For CuSe2 (Pnnm), the thickness of a film with (010) faces is to be found at which the work function comes to 5.14 eV, with a tolerance of 0.01 eV. The runs are done with PBE in VASP. The calculations were done on structures that had previously been relaxed with PBEsol. The runs are restricted to 6.1, 9.2, 12.2 and 15.3 Å.

A first run at 9.2 Å gives 5.07 eV. This lies below the target. To see which way to go, a second run is made at 6.1 Å, which gives 5.14 eV. Since the tolerance is satisfied, the search stops at this point, after two runs.